# Results of the band gap search over crystals that contain germanium

The question was which of 10 crystals that contain germanium has a band gap of 0.590 eV, within 0.100 eV. I calculated the band gap one candidate at a time with RPBE+D3 in VASP. These calculations start from structures that had already been relaxed with PBEsol.

Below is the mean atomic mass of each candidate, which was known beforehand.

| candidate | structure | mean atomic mass (u) |
|---|---|---|
| Mg2SiGeN4 | Pc | 25.67 |
| Sr4Ca4GeSn3 | Pm | 78.30 |
| Mg4Si2GeSnN8 | P1 | 28.55 |
| Sr2Ca2GeSn | Pmn2_1 | 74.46 |
| SrCaGe | Pnma | 66.78 |
| Na3AlGeSe | Ima2 | 41.26 |
| Ge3Sn | R3m | 84.15 |
| Si3GeC2 | Imm2 | 30.15 |
| Sr4Ca4Ge3Sn | Pm | 70.62 |
| Si3Ge3N8 | C2 | 29.59 |

The guide here was a trend from earlier results for crystals that contain germanium, in which a higher mean atomic mass mostly comes with a smaller band gap.

1. The first candidate was Sr4Ca4GeSn3, and its band gap came out as 0.322 eV.
2. To bring the value up, I chose Sr2Ca2GeSn, with a lower mean atomic mass of 74.46 u, and it gave 0.363 eV.
3. With the result too low, Sr4Ca4Ge3Sn came next because of its lower mean atomic mass (70.62 u). It gave 0.408 eV.
4. The value was below the target. Going to a lower mean atomic mass meant SrCaGe, at 66.78 u, which gave 0.455 eV.
5. Since the result was too low, I moved to a crystal with a lower mean atomic mass, Na3AlGeSe (41.26 u), and got 0.540 eV.

That matches the target of 0.590 eV, so the search among the crystals ended here after five runs.